At which share of W replaced by Au does the lattice parameter a of W (bcc) reach 3.1851 Å, within 0.0060 Å? I answer this with PBE calculations in VASP. The settings I can compute are limited to 0, 25, 50, 75 and 100 %.

My first run is at 25 %. It gives 3.2131 Å. This is too high. A single run does not tell me the direction, so I add a run at 50 % and get 3.2312 Å. Wrong direction. I switch to 0 % on the other side and get 3.1850 Å. That is within the tolerance, so the search ends here. I estimate by interpolation that exactly 3.1851 Å corresponds to about 0.1 %.